Finding the biaxial strain in the (0001) plane that gives MgBr2 (CdI2 type) a wanted maximum zone-centre phonon frequency without LO shift

Question: what biaxial strain in the (0001) plane gives MgBr2 (CdI2 type) a maximum zone-centre phonon frequency without LO shift of 295.5 cm⁻¹, within 0.8 cm⁻¹? Runs at several settings with PBE+D3(BJ) in VASP answer it. Possible runs are restricted to the settings -1, -0.5, 0, +0.5 and +1 %.

At 0 % the result is 303.1 cm⁻¹. The value is above the target. With a single point the direction is not yet known, so we try +1 % next and get 295.6 cm⁻¹. This is within the tolerance, so the search stops here.